### Adjusting pressure in LaYO3 (P3m1) until the mean nearest-neighbour distance matches the target

Question for this entry: at which pressure does the mean nearest-neighbour distance of LaYO3 (P3m1) come to 2.26 Å (within 0.01 Å)? I answer it with CHGNet 0.3.0+D3(BJ) runs in the chgnet package. For this, I am restricted to runs at 0, 5, 10 and 20 GPa.

At 0 GPa the result is 2.34 Å.

Result is too high. From physics, pressure usually brings the atoms closer together. Next I ran 10 GPa, and it gave 2.30 Å.

By a straight line through the last two results, the target lies at about 20.0 GPa. I ran the nearest setting, 20 GPa, and got 2.26 Å.

Close enough to 2.26 Å. Search done.